Which of the crystals of space group Immm comes closest to the wanted density

Candidates from a set of 11 crystals of space group Immm are calculated in turn, with PBE in the unnamed code, until one has a density within 0.30 g/cm³ of 3.85 g/cm³.

Known values of mean atomic mass for the candidates are listed below.

| candidate | mean atomic mass (u) |
|---|---|
| ZrHfS3 | 73.18 |
| Hf2B2O | 78.92 |
| LiHf4Br2 | 125.82 |
| ScAl3 | 31.48 |
| TiSi2 | 34.68 |
| ZrNb2B4 | 45.75 |
| LiGeN | 31.19 |
| CrMo2Si6 | 45.82 |
| AlGa2As3 | 65.20 |
| Ca2SiSe6 | 64.67 |
| WTe | 155.72 |

For crystals of space group Immm, earlier results indicate that the density is mostly higher where the mean atomic mass is higher. This serves as a guide.

CrMo2Si6 is calculated first and gives a density of 5.82 g/cm³.

A value above the target calls for a lower mean atomic mass. The choice is LiGeN, whose mean atomic mass is 31.19 u, and its result is 2.72 g/cm³.

A straight line through the two most recent points reaches the target at a mean atomic mass of roughly 36.52 u. The nearest candidate left is TiSi2, at 34.68 u, and its result is 4.01 g/cm³.

The target was 3.85 g/cm³. This crystal meets it within the tolerance, so the search stops here.